# Selecting from films with (111) faces by ionisation energy

We search 9 films with (111) faces for one with an ionisation energy of 4.4 eV to within 0.1 eV, running PBEsol calculations in GPAW one candidate at a time. From earlier calculations we already know the band gap of each candidate:

```
candidate      crystal structure                     film  band gap (eV)
Rb2SnBr6(111)              Fm-3m                    6.1 Å            1.7
C(111)                   diamond          6.2 Å, H-capped            2.9
Cs2TeI6(111)               Fm-3m                   13.4 Å            1.3
Sr3Cl2F4(111)                  –  10 Å, Cl at the surface            5.3
Na4Li2S3(111)                  –  11 Å, Li at the surface            2.7
Na2O(111)           antifluorite                   16.0 Å            1.7
Mg2Sn(111)          antifluorite                   15.6 Å            0.2
Cs2HfCl6(111)              Fm-3m                    6.0 Å            4.3
Ag2O(111)                  Pn-3m                   10.9 Å            0.4
```

Earlier results for films with (111) faces show that those with a larger band gap mostly have a higher ionisation energy. We use this to guide the choice.

1. The search begins with Cs2HfCl6(111), which gives 6.9 eV.
2. Too high. We move to Rb2SnBr6(111), whose band gap is smaller at 1.7 eV, and get 6.4 eV.
3. With the result above the target, the next choice is Ag2O(111), which has a smaller band gap of 0.4 eV. Its result is 5.0 eV.
4. We need to come down, so we try a smaller band gap: Mg2Sn(111) at 0.2 eV, which gives 3.4 eV.

After four runs, the search ends without a match. Judging by the results so far and the rule that guided the search, the crystal we want should have a band gap between 0.2 eV and 0.4 eV, but none of the untried candidates falls in that range. The closest result came from Ag2O(111), at 5.0 eV.